**A crystal with a set band gap, sought among crystals of space group Imm2 that contain oxygen**

Sought: which of 9 crystals of space group Imm2 that contain oxygen has a band gap of 2.7 eV, within 0.1 eV. The band gap is calculated with WC in GPAW, one candidate at a time. The geometries used here come from an earlier relaxation with r2SCAN. The mean atomic mass of each candidate is already known and is listed below.

| candidate | mean atomic mass (u) |
|---|---|
| Si2GeSnO8 | 31.3 |
| HfIn2Cu2SnO8 | 55.9 |
| YScAl2O6 | 28.4 |
| Mg2SiH2O5 | 15.9 |
| HfTi2WO8 | 48.8 |
| HfWSi2O8 | 45.5 |
| ZrSi2GeO8 | 29.0 |
| TiSi2GeO8 | 25.4 |
| HfGa2Cu2SnO8 | 49.4 |

The choice was guided by earlier results for crystals of space group Imm2 that contain oxygen: where the mean atomic mass is higher, the band gap is mostly smaller.

1. For HfGa2Cu2SnO8, taken first, the band gap is 0.0 eV.
2. Since the last value falls short of the target, a candidate with a lower mean atomic mass is chosen. YScAl2O6 (28.4 u) gives 3.7 eV.
3. A straight line through the last two points meets the target at a mean atomic mass of about 34.1 u. Si2GeSnO8 is taken as nearest, at 31.3 u, and gives 2.7 eV.

This crystal matches the target, so the search is stopped. Total: three runs.